The goal is the shear strain between [100] and [010] that brings the effective electron mass of BaSrTi2O6 (Cm) to 0.65 mₑ, within 0.01 mₑ. We calculate with PBEsol in Quantum ESPRESSO. A run is possible at 0, +1.5, +3 and +4.5 %, and at no setting in between or beyond.

Starting at 0 %, the calculation gives 0.77 mₑ. A value that is too high at the outermost setting leaves only one direction open. The search therefore tries +1.5 % next and obtains 0.65 mₑ. This value falls within the tolerance of the target, so the search ends here after two runs.